Controlling the volume per atom of Li3SbS3 (R-3) with the biaxial strain in the (0001) plane

Runs with MACE-MPA-0 in MACE 0.3.16 were used to locate the biaxial strain in the (0001) plane at which the volume per atom of Li3SbS3 (R-3) equals 21.352 Å³ to within 0.060 Å³. Runs are restricted to the following settings: -2, -1, 0, +1 and +2 %.

The first run is at 0 % and gives 20.721 Å³. So far the value is too low. The next setting follows from the fact that stretching a crystal usually gives it more volume, which points to +2 %. Its result is 21.353 Å³. With this result inside the tolerance, the search is complete after two runs.